Adjusting pressure to reach a chosen lattice parameter c in ZrNb2Ru2N5 (Imm2)

Goal for ZrNb2Ru2N5 (Imm2): find the pressure that gives a lattice parameter c of 14.717 Å, to within 0.010 Å. Runs are done in the unnamed code at the PBE level. We can set up runs at 0, 5, 10 and 15 GPa and at no other setting.

At 15 GPa the result is 14.628 Å. Current value too low. As pressure usually shortens the lattice parameters, 5 GPa is the setting to try now. It gives 14.794 Å. The last two runs, joined by a straight line, put the target near 9.6 GPa. Next is 10 GPa, the nearest available, with 14.711 Å. Target reached, and the search ends after three runs.